Tuning the band gap of NaF (rock salt) by biaxial strain in the plane normal to [001]

Goal: find the biaxial strain in the plane normal to [001] at which NaF (rock salt) has a band gap of 6.31 eV, within 0.02 eV. We use PBE calculations in the unnamed code. The data set covers -3, -2.5, -1.5, -1, -0.5, 0, +0.5, +1, +1.5, +2, +2.5 and +3 % and no other settings.

The first run, at 0 %, gives 6.09 eV. Too low. A single run gives no direction, so we try −1.5 %. The result is 6.20 eV.

By a straight line through the last two points, the target lies at about −3.00 %. Nearest setting: −3 %. Result: 6.32 eV. This matches the target of 6.31 eV within the tolerance. The search stops after three runs.